I sought the share of Te replaced by Se at which the lattice parameter c of MgZnTe2 (P3m1) comes to 7.28 Å with a tolerance of 0.03 Å, running PBEsol calculations in VASP at several settings. Calculations are available only at the following settings: 0, 16.7, 66.7, 83.3 and 100 %.

I started the search at 16.7 %, where the value comes out as 7.22 Å. The result falls short of the target. To learn which way to proceed, I ran a second calculation at 0 %, with the result 7.30 Å. With this result inside the tolerance, no further runs are needed. The search took two runs.